Using VASP with r2SCAN+D3(BJ), 13 crystals that contain tin are screened one at a time for a minimum direct gap of 2.430 eV, within 0.080 eV.

For each candidate, the mean nearest-neighbour distance is already known from earlier calculations:

```
candidate   structure  mean nearest-neighbour distance (Å)
TiSnSeS3         P3m1                                 2.52
HfSnSe2S2       P-3m1                                 2.62
SnS2             Ibam                                 2.42
Hf2SnS6          C2/m                                 2.52
GeSnBi4Se8         Cm                                 2.82
SnPbBr6          P312                                 2.68
HfSnSe4         P-3m1                                 2.69
SnH4N2F2         C2/m                                 1.31
SnSeS          P2_1/m                                 2.62
Zr2HfSnSe8         Cm                                 2.67
SnSe2            Ibam                                 2.55
GeSnSe2S2        P3m1                                 2.55
SnO            Pmn2_1                                 2.12
```

Within crystals that contain tin, the mean nearest-neighbour distance and the minimum direct gap have tended to move in opposite directions: those with a larger mean nearest-neighbour distance mostly have a smaller minimum direct gap. This informs the choice. GeSnBi4Se8 was calculated first and gives 0.183 eV. The value is below target. A smaller mean nearest-neighbour distance should help, so SnO (mean nearest-neighbour distance 2.12 Å) was run next and gives 2.356 eV. Target of 2.430 eV met. This crystal is the one the search was after.